For Ba2HfTiO6 (P4/mmm), we search for the biaxial strain in the (100) plane that gives a mean nearest-neighbour distance of 2.1071 Å within 0.0030 Å. The calculations use PET-OMAD-S+D3(BJ) in UPET. Only the settings -4.5, -3, -1.5 and 0 % are open to calculation.

The first run, at 0 %, gives 2.1532 Å.

The current result is too high. It is known that stretching a crystal usually moves its atoms apart. The search accordingly steps to −3 %, where the value becomes 2.1090 Å. This lies within the tolerance of the target, so the search ends.